### Estimated Vickers hardness across crystals of space group C2: looking for a match to the target

Among 12 crystals of space group C2, the task is to find one with an estimated Vickers hardness of 2.97 GPa, within 0.60 GPa. Candidates were run with GFN1-xTB in tblite, one by one.

Earlier calculations give the following values of mean nearest-neighbour distance for the candidates.

```
candidate     mean nearest-neighbour distance (Å)
AlGa3In6P10                                 2.492
Ga3In2P5                                    2.445
Al2Ga3InP6                                  2.407
Si5Ge6Sn                                    2.466
In5As2P3                                    2.590
Si5SnC6                                     1.929
B5As2P3                                     1.993
AlGa2In2P5                                  2.433
Al2Ga2SbAsP2                                2.416
Al4GaInAs2P4                                2.411
In7As2P5                                    2.588
Si3Ge5Sn2C10                                1.961
```

For crystals of space group C2, previous calculations suggest a simple rule: where the mean nearest-neighbour distance is larger, the estimated Vickers hardness is mostly lower. The next candidate is picked accordingly. First in line is AlGa2In2P5. Its estimated Vickers hardness is 4.93 GPa. That is too high, so a crystal with a larger mean nearest-neighbour distance comes next: AlGa3In6P10, with a mean nearest-neighbour distance of 2.492 Å. It gives 4.60 GPa. Too high, so we looked for a larger mean nearest-neighbour distance. The choice is In7As2P5, whose mean nearest-neighbour distance is 2.588 Å, and the result is 3.17 GPa. That matches the target of 2.97 GPa, and the search ends with this crystal.